### Biaxial strain in the (100) plane required for a target mean nearest-neighbour distance in AlIn3Sb2As2 (C2)

Calculations with PBEsol in GPAW are used to find the biaxial strain in the (100) plane at which AlIn3Sb2As2 (C2) has a mean nearest-neighbour distance of 2.573 Å, within 0.001 Å. Runs are possible only at the following settings: -1.6, -0.8, 0, +0.8 and +1.6 %.

The search is started at 0 %, where 2.585 Å is obtained. The value obtained so far is too high. Since stretching a crystal usually moves its atoms apart, -0.8 % was run next, and 2.579 Å was obtained. A straight-line estimate through the last two points gives about -1.60 %. The nearest available setting is -1.6 %, and it yields 2.573 Å. This lies within the tolerance of the target, and the search is stopped here.